The target is a density of states near the Fermi level of 0.57 states/eV per atom, with a tolerance of 0.02 states/eV per atom, among 10 crystals that contain cadmium. Each candidate is calculated separately with PW91 in SIESTA. The crystal structures were relaxed with PBEsol beforehand, and these calculations use those geometries. Every candidate has a known mean atomic mass, shown in the following table.

```json
[
  {"candidate": "Cd5TeSe2S2", "structure": "R-3m", "mean atomic mass (u)": 91},
  {"candidate": "CdFe4P4S", "structure": "I4/mmm", "mean atomic mass (u)": 49},
  {"candidate": "Cd7Si", "structure": "P4/mmm", "mean atomic mass (u)": 102},
  {"candidate": "Mn4CdP4S", "structure": "I4/mmm", "mean atomic mass (u)": 49},
  {"candidate": "CdGeN2", "structure": "P3m1", "mean atomic mass (u)": 53},
  {"candidate": "Al5Cd2", "structure": "I4/mmm", "mean atomic mass (u)": 51},
  {"candidate": "CdAg", "structure": "CsCl type", "mean atomic mass (u)": 110},
  {"candidate": "CdCu2SnO4", "structure": "P-3m1", "mean atomic mass (u)": 53},
  {"candidate": "Ti4CdP4S", "structure": "I4/mmm", "mean atomic mass (u)": 46},
  {"candidate": "Mn4CdS5", "structure": "R-3m", "mean atomic mass (u)": 49}
]
```

Earlier results for crystals that contain cadmium show that those with a higher mean atomic mass mostly have a lower density of states near the Fermi level. That guides the choice of the next candidate.

Starting with Al5Cd2, the calculated density of states near the Fermi level is 0.37 states/eV per atom. Since the value falls short, a candidate with a lower mean atomic mass comes next. That is Ti4CdP4S (46 u), which gives 0.77 states/eV per atom. Too high. The next candidate is Mn4CdP4S, whose mean atomic mass is higher at 49 u, and it gives 0.59 states/eV per atom. The value is acceptably close to 0.57 states/eV per atom, which makes this crystal the answer.